### Progress on finding the strain along [110] under uniaxial stress that gives Na2SrV4O12 (P4/nbm) the wanted transverse strain

Using PBEsol in Quantum ESPRESSO, we searched for the strain along [110] under uniaxial stress that brings the transverse strain of Na2SrV4O12 (P4/nbm) to -0.4 %, with a tolerance of 0.1 %. Our runs are restricted to -3, -1.5, +1.5 and +3 %, which means any answer must come from among these points.

At -3 %, the first calculation returned 1.0 %.

The value obtained so far was too high, and since a crystal that is stretched in one direction usually shrinks across it, the search moved to +1.5 %, which gave -0.4 %. This lies within the tolerance, so the search ended here after two runs.